Looking among 12 films with (001) faces that contain oxygen for an ionisation energy of 4.9 eV within 0.2 eV. Ionisation energy is calculated for one candidate at a time, with r2SCAN in VASP 6.6.1. The mean nearest-neighbour distance of each candidate is known from earlier calculations.

| candidate | crystal structure | film | mean nearest-neighbour distance (Å) |
|---|---|---|---|
| CsReO4(001) | I4_1/amd | 14.7 Å | 1.964 |
| Ta2O5(001) | C2/c | 13.4 Å | 1.878 |
| SiO2(001) | rutile | 6.7 Å | 1.699 |
| ScNbO4(001) | P2/c | 5.1 Å | 1.895 |
| CdO(001) | rock salt | 21.2 Å | 2.359 |
| BaO(001) | rock salt | 8.2 Å | 2.690 |
| BiPO4(001) | Cmcm | 14.4 Å | 1.669 |
| Sr2PdO3(001) | Immm | 19.1 Å | 2.184 |
| TiO2(001) | Pnma | 18.1 Å | 1.837 |
| YCrO3(001) | Pnma | 5.2 Å | 1.982 |
| MgTi2O5(001) | Cmcm | 5.0 Å | 1.815 |
| MgTiO3(001) | C2/m | 19.1 Å | 1.902 |

For films with (001) faces that contain oxygen, earlier results link a larger mean nearest-neighbour distance mostly to a lower ionisation energy, which guides the next choice.

Sr2PdO3(001) first: 2.9 eV.

The value lies below the target, and a candidate with a smaller mean nearest-neighbour distance is taken: Ta2O5(001) (1.878 Å), which gives 8.7 eV.

The last two results, joined by a straight line, reach the target at a mean nearest-neighbour distance of approximately 2.078 Å. The next candidate is therefore YCrO3(001) (1.982 Å), giving 4.7 eV.

This crystal lies within tolerance of the target, and the search is complete.